We look for the biaxial strain in the (001) plane at which Nb3Rh (Pm-3n) has a mean nearest-neighbour distance of 2.6136 Å. A difference of 0.0020 Å is allowed. The runs use PBEsol in VASP. We can only run the calculation at -1.6, -0.8, 0, +0.8 and +1.6 %. No other settings are available.

We start at 0 %. The result is 2.6280 Å.

From physics we know that stretching a crystal usually moves its atoms apart. The current value is too high, so we move to -1.6 %. The result is 2.6008 Å.

We draw a straight line through the last two results. It meets the target near -0.85 %. We run at -0.8 %, the closest setting, and get 2.6143 Å.

This is close enough to 2.6136 Å. The search ends after three runs.